Protocol: finding a chosen formation energy within a set of crystals that contain iridium

The task is to find, among 10 crystals that contain iridium, one with a formation energy of -2.44 eV/atom ± 0.03 eV/atom. Candidates are calculated one after another with PBEsol in VASP. The table below summarises the mean nearest-neighbour distance for each candidate, taken from earlier calculations.

<table>
<tr><th>candidate</th><th>mean nearest-neighbour distance (Å)</th></tr>
<tr><td>Al5Ag2IrRu (Pmm2)</td><td>2.52</td></tr>
<tr><td>NbMnNiIr (Pmm2)</td><td>2.58</td></tr>
<tr><td>SrCaScIrO6 (F-43m)</td><td>2.12</td></tr>
<tr><td>PtIr3Ge4 (Pm)</td><td>2.47</td></tr>
<tr><td>NiPdIr2SiGe3 (Pm)</td><td>2.41</td></tr>
<tr><td>IrSi (CsCl type)</td><td>2.58</td></tr>
<tr><td>Ga2Ir (P4/mmm)</td><td>2.56</td></tr>
<tr><td>Co2PdIrSi4 (Pm)</td><td>2.31</td></tr>
<tr><td>CoIr3 (Pmmm)</td><td>2.60</td></tr>
<tr><td>PtIrSiGe (Pm)</td><td>2.44</td></tr>
</table>

Among crystals that contain iridium, a larger mean nearest-neighbour distance has mostly gone together with a higher formation energy in earlier results. The search uses this as a guide.

NbMnNiIr is calculated first, and its formation energy is -0.22 eV/atom.

The result lies above the target, which points to a smaller mean nearest-neighbour distance. The next candidate is SrCaScIrO6, with 2.12 Å, and it gives -2.44 eV/atom.

The result matches the target of -2.44 eV/atom within the tolerance, and this crystal is the one sought. The search ends after two runs.